Here the search runs over 11 crystals that contain rhodium. The aim is a volume per atom of 13.461 Å³, within 0.200 Å³, and each candidate is calculated separately with PBEsol in VASP.

The mean atomic mass is already known for all candidates. It is listed in the following table.

| candidate | structure | mean atomic mass (u) |
|---|---|---|
| Al4NiRh2Ir | Pmm2 | 70.58 |
| TiRh | CsCl type | 75.39 |
| LiCuRhBi | F-43m | 95.59 |
| Al8Ni5Cu2Rh | Cmmm | 46.21 |
| NiRhRu2 | Pmmm | 90.94 |
| AlRhIr | Pmmm | 107.37 |
| Eu2Rh4Si3As | Amm2 | 87.47 |
| VRh2Sn | I4/mmm | 93.87 |
| Pt5Rh3 | I4/mmm | 160.52 |
| ScCo3Rh3P4 | Pm | 59.49 |
| Fe3Ni8Rh | C2/m | 61.67 |

The choice is guided by what earlier results show for crystals that contain rhodium: a higher mean atomic mass usually comes with a larger volume per atom. We begin with TiRh and obtain 14.460 Å³. To bring the value down, we move to a lower mean atomic mass and take Fe3Ni8Rh, at 61.67 u. The calculation gives 10.946 Å³. By a linear estimate the target should lie at a mean atomic mass of about 71.49 u. No remaining candidate is closer than Al4NiRh2Ir, at 70.58 u, and its result is 12.932 Å³. After three runs, the search stops here with nothing found. Read together with the rule that guided the choice of candidates, the results place the mean atomic mass of the wanted crystal between 70.58 u and 75.39 u. No candidate that remains untried has a mean atomic mass in that interval, and the nearest value obtained was 12.932 Å³, for Al4NiRh2Ir.